The lattice parameter c of Na2SeO (P-6m2) is to be brought to 9.4103 Å, within 0.0500 Å, by choosing the pressure. Calculations use PBE in GPAW. Only the settings 0, 2.5, 5 and 10 GPa are available for calculation.

Starting at 0 GPa, the result is 9.8703 Å. The last result was too high. The relevant physical fact is that pressure usually shortens the lattice parameters. Accordingly, 5 GPa was chosen next. This run gave 9.2873 Å. The target lies between the results at 0 GPa and 5 GPa. The next run is at 2.5 GPa, between the two, and gives 9.5278 Å. The search ends without a setting that meets the tolerance. The two neighbouring settings 2.5 GPa and 5 GPa bracket the target of 9.4103 Å. Their results both lie outside the tolerance. The closest result is 9.5278 Å, obtained with 2.5 GPa. Interpolating linearly between them gives about 3.7 GPa.